**Finding the pressure that gives Ni3Ge (Cu3Au type) the wanted mean nearest-neighbour distance**

Using AM05 in SIESTA 5.4.2, we look for the pressure at which the mean nearest-neighbour distance of Ni3Ge (Cu3Au type) equals 2.4789 Å to within 0.0010 Å. Keep in mind that calculations are available only at 0, 2, 4, 6 and 8 GPa, so the answer has to be one of these settings.

We start at 0 GPa and obtain 2.4941 Å.

So far the result is too high. Recall that pressure usually brings the atoms closer together. Following that, we try 2 GPa next and obtain 2.4874 Å.

A linear estimate from the last two points puts the target near 4.5 GPa. We take the closest setting, 4 GPa, and obtain 2.4811 Å.

Since the last step helped but did not reach the target, we push on to 6 GPa and get 2.4752 Å.

The search ends without a match. The neighbouring settings 4 GPa and 6 GPa give results on either side of 2.4789 Å, and both fall outside the tolerance. Of the two, 4 GPa comes closest, at 2.4811 Å. Interpolating linearly between them puts the target at about 4.7 GPa.